Worked problem: a target mean nearest-neighbour distance among crystals that contain nickel

Using r2SCAN in the unnamed plane-wave code, candidates among 11 crystals that contain nickel are calculated one by one until one has a mean nearest-neighbour distance within 0.02 Å of 2.48 Å. Each candidate's mean atomic mass is listed here:

```json
[
  {"candidate": "BaNiIr2", "structure": "R3m", "mean atomic mass (u)": 145},
  {"candidate": "NiS", "structure": "R3m", "mean atomic mass (u)": 45},
  {"candidate": "AlNiBN", "structure": "P4/nmm", "mean atomic mass (u)": 28},
  {"candidate": "In3Ni2Au", "structure": "Cmmm", "mean atomic mass (u)": 110},
  {"candidate": "MnNi3", "structure": "Cu3Au type", "mean atomic mass (u)": 58},
  {"candidate": "In3CoNi2", "structure": "Cmmm", "mean atomic mass (u)": 87},
  {"candidate": "YNiBi", "structure": "half-Heusler", "mean atomic mass (u)": 119},
  {"candidate": "Ti4CoNi2IrSi4", "structure": "Pm", "mean atomic mass (u)": 56},
  {"candidate": "AlNiWMo", "structure": "F-43m", "mean atomic mass (u)": 91},
  {"candidate": "CsNiCl3", "structure": "P6_3/mmc", "mean atomic mass (u)": 60},
  {"candidate": "CoNi2PdSi2Ge2", "structure": "Pm", "mean atomic mass (u)": 61}
]
```

Since earlier results for crystals that contain nickel mostly pair a higher mean atomic mass with a larger mean nearest-neighbour distance, this trend directs the search.

The search begins with Ti4CoNi2IrSi4, which gives 2.40 Å. Too low. Next is CsNiCl3, chosen for its higher mean atomic mass of 60 u, and it gives 2.65 Å. Since the value is too high, the search moves to a lower mean atomic mass. The choice is MnNi3 (58 u), which gives 2.51 Å. Based on the results so far and the search rule, the mean atomic mass of the wanted crystal should lie between 56 u and 58 u. None of the untried candidates has a value there, so the search stops without a result. The closest value, 2.51 Å, belongs to MnNi3.